FeCoNiPt (Pmmm): the biaxial strain in the (001) plane that gives the wanted strain normal to the plane

The biaxial strain in the (001) plane at which the strain normal to the plane of FeCoNiPt (Pmmm) reaches 0.4 %, within 0.1 %, is sought by calculations with PET-OMat-S in UPET. Calculations are available for -1, -0.5, +0.5 and +1 % only.

Starting at +1 %, a value of -1.0 % is obtained.

So far the value is too low. -0.5 % is tried next, since a crystal that is stretched in a plane usually gets thinner across it. It gives 0.5 %.

This is within the tolerance, and the search is ended.

For exactly 0.4 %, interpolation between the runs suggests a setting of about -0.400 %.